Setting the mean nearest-neighbour distance of TiTa2C3 (C2/m) by varying the strain along [100] under uniaxial stress

The question is this. At which strain along [100] under uniaxial stress does the mean nearest-neighbour distance of TiTa2C3 (C2/m) reach 2.13 Å, within 0.01 Å? Calculations with PBEsol in VASP will answer it. Calculations are available only at the following settings: -4.5, -3, -1.5 and 0 %.

The first setting is -4.5 %. It gives 2.10 Å. The current value is too low. We recall that stretching a crystal usually moves its atoms apart. This points to -1.5 % as the next setting, and the calculation gives 2.16 Å. A straight line through the two latest results suggests about -3.0 %. Since -3 % is the nearest setting, we run there. It gives 2.13 Å. That value falls within the tolerance, and the search stops here.

The table gives every run from the steps above. Rows follow the order of calculation.

```
strain (%)  mean nearest-neighbour distance (Å)
-4.5                                       2.10
-1.5                                       2.16
-3                                         2.13
```